Crystals that contain oxygen screened for effective hole mass

Among 10 crystals that contain oxygen, the target is an effective hole mass of 1.64 mₑ to within 0.09 mₑ. Calculations use vdW-DF2 in SIESTA and treat one candidate at a time. Crystal structures were taken from earlier PBE relaxations.

Earlier calculations already provide the minimum direct gap for each candidate. These values are:

| candidate | structure | minimum direct gap (eV) |
|---|---|---|
| Ba2NbInO6 | P4/mmm | 1.34 |
| Zn3CdO4 | Amm2 | 0.38 |
| AlGaIn2O6 | R3 | 2.02 |
| MgZn3O4 | P-43m | 1.60 |
| LaGa2BiO6 | P-3m1 | 2.53 |
| WSnO5 | Pmn2_1 | 1.14 |
| Zn3As2O8 | C2/c | 2.25 |
| Ba2SrTi3O9 | P-3m1 | 1.97 |
| LuYSi2O7 | C2 | 4.69 |
| GaIn2BiO6 | R3 | 2.44 |

Earlier results for crystals that contain oxygen show that those with a larger minimum direct gap mostly have a larger effective hole mass. This guides the choice of candidates.

Candidate 1, Ba2SrTi3O9, yields 1.20 mₑ. Too low. Next is Zn3As2O8, whose minimum direct gap is larger at 2.25 eV. Result: 5.39 mₑ. From a straight line through the last two points, the target lies at a minimum direct gap of about 2.00 eV, so AlGaIn2O6, the nearest remaining candidate at 2.02 eV, is next and gives 1.80 mₑ. No untried candidate has a minimum direct gap between 1.97 eV and 2.02 eV, the range that the results and the search rule point to. The search therefore ends without a result after three runs. The closest computed value was AlGaIn2O6's, 1.80 mₑ.